# Finding the biaxial strain in the (110) plane that gives WC (rock salt) a chosen density

For WC (rock salt), the question is at which biaxial strain in the (110) plane the density reaches 15.80 g/cm³, within 0.01 g/cm³. Calculations with PBE in CP2K 2026.2 answer it one run at a time. Only the following settings can be computed: -1.5, -1, -0.5 and 0 %.

The first run, at 0 %, gives 15.62 g/cm³. With the current result too low, physics offers a clear hint: stretching a crystal usually lowers its density. Following that hint, the search moves to −1 %, which gives 15.80 g/cm³. This is close enough to the target of 15.80 g/cm³, so the search stops after two runs.